Dependence of the volume per atom of Si9C (Cm) on strain along [001] under uniaxial stress

At which strain along [001] under uniaxial stress does the volume per atom of Si9C (Cm) come to 17.641 Å³, within 0.020 Å³? The question is addressed by calculations with PBE, carried out in VASP. Runs can be carried out at -3.6, -2.4, -1.2 and 0 %, and at no other settings.

At 0 %, the initial calculation yields 18.046 Å³. As the result is too high and stretching a crystal usually gives it more volume, the search moves to −1.2 %. That run gives 17.911 Å³. According to a linear estimate from the last two runs, the target lies at about −3.6 %. A run at the nearest available setting, −3.6 %, gives 17.649 Å³. In total three runs were needed, as this result falls within the tolerance.